Our goal was a density of 4.3 g/cm³, within 0.1 g/cm³, for ZrPdF6 (R-3). The question was which pressure gave this, and we found out by calculation with PBEsol in SIESTA. We could only run calculations at 0, 1.5, 3, 4.5 and 6 GPa, so we limited the search to these settings.

As a starting point we chose 4.5 GPa. The result was 5.0 g/cm³. We were too high at this stage. Since pressure raises the density, we moved to 3 GPa, on the side that should correct this. That run gave 4.9 g/cm³. Still short of the target, we kept going in the same direction to 1.5 GPa. The result was 4.7 g/cm³. A linear estimate from the last two runs put the target near -1.5 GPa. We used 0 GPa, the closest setting we could take, and obtained 4.3 g/cm³. This was close enough. The setting 0 GPa gave 4.3 g/cm³, and the search was finished after four runs.